For ZrTi2Si2Ge (Cmmm), the aim was to find the pressure at which the lattice parameter c came to 11.340 Å, to within 0.006 Å. This was done by calculations with r2SCAN+rVV10, using VASP. Calculations could be performed at 0, 5, 10 and 15 GPa, and at these settings alone.

The search began at 0 GPa, where the value came out at 11.354 Å. The current result was too high. As pressure usually shortens the lattice parameters, the setting was moved to 10 GPa, where the value came out at 11.291 Å. The target was bracketed by the runs at 0 GPa and 10 GPa. A run at 5 GPa, which lay between them, gave 11.337 Å. It fell within the tolerance, so the search stopped at this point. Interpolating between the runs, exactly 11.340 Å would have been reached at about 4.12 GPa.